Using EAM in LAMMPS, I looked for the biaxial strain in the (001) plane at which the minimum optical phonon frequency of WMo2 (Fmmm) equals 129.00 cm⁻¹ to within 0.50 cm⁻¹. I could only run the calculations at -1.5, -0.75, 0, +0.75 and +1.5 %, so the answer has to come from those settings.

My first run, at 0 %, gives 124.49 cm⁻¹.

Since the value is too low and one run cannot show the direction, I added a run at -1.5 %. It gives 119.92 cm⁻¹.

By a straight line through the last two points, the target should lie around +1.48 %. At +1.5 %, the nearest setting, the result is 129.10 cm⁻¹.

Since this is within the tolerance, there was no need for another run.